Here it is shown how one of 9 crystals of two elements can be found with a median optical transition energy within 0.4 eV of 2.5 eV. Each calculation is made with r2SCAN in VASP 6.6.1 and covers a single candidate. Earlier calculations have provided the band gap of all candidates. They are collected in the following table.

\begin{tabular}{lr}
\hline
candidate & band gap (eV) \\
\hline
BeO (P4\_2/mnm) & 8.1 \\
In2Te3 (I4\_1md) & 1.6 \\
AlAs (wurtzite) & 2.1 \\
SiN2 (Pa-3) & 5.8 \\
In3Fe (P4\_2/mnm) & 0.4 \\
MgO (rock salt) & 5.7 \\
Mg2Si (antifluorite) & 0.4 \\
GaAs (wurtzite) & 0.9 \\
GeO2 (Pbca) & 2.8 \\
\hline
\end{tabular}

From earlier results it is known that, for crystals of two elements, the median optical transition energy is mostly higher when the band gap is larger. This rule, which is limited to crystals of two elements, is followed here. The search is started with GaAs. Its median optical transition energy comes out as 4.2 eV. The result lies above the target. For this reason In3Fe is taken next, as its band gap is smaller (0.4 eV). A value of 2.3 eV is obtained. The target, 2.5 eV, is met within the tolerance, so the search ends with this crystal after two runs.